The question here is which strain along [001] under uniaxial stress gives GeB12C2 (Cm) a band gap of 2.45 eV, within 0.03 eV. I calculated it with rev-vdW-DF2 in VASP 6.6.1. All structures come from an earlier relaxation with PBEsol. Runs are possible at -2.4, -1.2, 0, +1.2 and +2.4 % and at no other settings.

The first run, at 0 %, gives 2.28 eV. Too low so far. With only one point the direction is unclear, so the second run is at -2.4 %, giving 2.53 eV. The linear estimate from the last two points is about -1.6 %. I ran the closest available setting, -1.2 %, and got 2.45 eV. That is close enough to 2.45 eV, so I ended the search here.